This section identifies which of 14 crystals that contain aluminium has a minimum direct gap of 5.330 eV, within 0.100 eV. The minimum direct gap is calculated for one candidate at a time with SCAN in VASP 6.6.1. The geometries used here come from an earlier relaxation with PBEsol.

The mean atomic mass of each candidate is already known and is listed below.

| candidate | structure | mean atomic mass (u) |
|---|---|---|
| SrZrAl2O6 | P4/mmm | 32.88 |
| ScAlN2 | P4/mmm | 24.99 |
| GaAlAs2 | Cm | 61.64 |
| MgAlGaO4 | Imma | 26.43 |
| MgAl2O4 | R3m | 20.32 |
| Al3Sb2P | Cmc2_1 | 59.24 |
| AlInSbP | Pmm2 | 73.63 |
| LuAlGa2O6 | Cm | 43.74 |
| AlInSe3 | R-3 | 75.74 |
| InAlN2 | Cm | 42.45 |
| ScAlBi2O6 | C2/m | 58.59 |
| AlGaB2N4 | R3m | 21.79 |
| ScZnAlO4 | R3m | 28.76 |
| Al3In2P4N | Cm | 44.85 |

Earlier results for crystals that contain aluminium show that those with a higher mean atomic mass mostly have a smaller minimum direct gap. This trend guides the choice of candidates.

The search begins with SrZrAl2O6, whose minimum direct gap comes out as 2.752 eV.

A result below the target calls for a crystal with a lower mean atomic mass. The next candidate, MgAl2O4 (20.32 u), gives 5.354 eV.

The result matches the target of 5.330 eV within the tolerance, so this is the crystal that was looked for.